Searching crystals of three elements for a target band gap

This search asks which of 12 crystals of three elements has a band gap of 1.614 eV, within 0.080 eV. We calculate the band gap with LDA in GPAW 26.7.0, one candidate at a time. A prior relaxation with PBEsol provides the crystal structures for these calculations.

The table below lists the mean atomic mass of each candidate, which is already known.

| candidate | mean atomic mass (u) |
|---|---|
| TiSi3C4 (P3m1) | 23 |
| GaAuBi2 (P4/mmm) | 171 |
| Ti2N2O (Cmc2_1) | 28 |
| HfSnO4 (P-4m2) | 60 |
| MgSnO3 (R32) | 38 |
| Al2CuIr (P4/mmm) | 77 |
| Sc2GaN3 (I4/mmm) | 34 |
| Al2CuSn (P4mm) | 59 |
| Rh4PbAs (R-3m) | 116 |
| SrCu2As2 (I4/mmm) | 73 |
| Ge2Bi2Se5 (Cm) | 106 |
| SrSnS3 (Pnma) | 61 |

In earlier results, crystals of three elements whose mean atomic mass is higher mostly show a band gap that is smaller. The choice of candidates relies on this. The first candidate is MgSnO3, with a band gap of 2.264 eV. The result exceeds the target. We pick SrCu2As2, with a higher mean atomic mass of 73 u, and obtain 0.000 eV. A straight line through the last two results puts the target at a mean atomic mass of about 48 u. Among the remaining candidates, Al2CuSn comes nearest (59 u), and it gives 0.000 eV. The results so far and the search rule suggest that the wanted crystal should have a mean atomic mass between 38 u and 59 u. No untried candidate falls in this range, so the search stops here. Across three runs, the closest value is 2.264 eV, for MgSnO3.